Which pressure gives Co2NiSi6 (P-3m1) the wanted lattice parameter c

At which pressure does Co2NiSi6 (P-3m1) reach a lattice parameter c of 9.115 Å, to within 0.010 Å? This is settled by r2SCAN calculations run in VASP. We can run at 0, 4, 8, 12 and 16 GPa, with nothing in between.

The search starts at 16 GPa, which gives 9.042 Å. Because pressure usually shortens the lattice parameters, a value that is too low means stepping toward 8 GPa. Result: 9.142 Å. Fitting a straight line to the last pair of runs points to about 10.2 GPa. At 12 GPa, the nearest setting on offer, the result is 9.090 Å. Closing this search with no hit. Best result is 9.090 Å from 12 GPa. The target, 9.115 Å, falls between the results for the adjacent settings 8 GPa and 12 GPa, and a straight line between them would reach it near 10.1 GPa.